I look for the thickness of a film with (001) faces that gives CaTe (rock salt) a band gap of 1.73 eV, within 0.01 eV. Method: WC, run in SIESTA. I relaxed all crystal structures with PBEsol before these calculations. My choice is limited to 9.4, 12.6, 15.7 and 18.9 Å.

At 15.7 Å the result is 1.76 eV. The result is too high. With only one point I do not know which way to move, so I run 12.6 Å: 1.82 eV.

Further from the target than before. I switch sides and run 18.9 Å, which gives 1.73 eV. That meets the target of 1.73 eV, and I end the search.